Target: an ionisation energy of 7.91 eV, within 0.20 eV, among 12 films that contain sodium. Each candidate is calculated in turn using PBE0@PBE in GPAW. Before the calculations, the structures were relaxed using PBEsol. For each candidate, the band gap from earlier calculations is as follows.

| candidate | crystal structure | film | band gap (eV) |
|---|---|---|---|
| NaInTe2(101) | I4/mcm | 8.1 Å | 2.4 |
| NaMgF3(100) | Pnma | 11.0 Å | 8.9 |
| NaNbO3(11-20) | R3c | 8.2 Å | 5.4 |
| NaAgCl2(001) | – | 11 Å, Na at the surface | 4.0 |
| NaTaO3(11-20) | R3c | 11.0 Å | 5.5 |
| CsK3Na2Br6(11-20) | – | 7 Å, Na at the surface | 5.7 |
| NaBiTe2(11-20) | R3m | 7.9 Å | 2.2 |
| NaSrAs(10-10) | P-62m | 13.5 Å | 1.7 |
| Na2CdSnSe4(010) | C2/m | 8.0 Å | 3.1 |
| NaPF6(001) | Fm-3m | 7.8 Å | 10.3 |
| Na3SbSe4(001) | I-43m | 18.5 Å | 2.7 |
| Na2BrCl(110) | P4/mmm | 11.5 Å | 6.6 |

Among films that contain sodium, a larger band gap has mostly gone with a higher ionisation energy in earlier results. The choice follows this.

The search starts with NaSrAs(10-10), which gives 3.56 eV. That is too low. The next candidate has a larger band gap: Na2BrCl(110) (6.6 eV), which gives 7.89 eV. The result is close enough to the target, and the search among crystals stops here.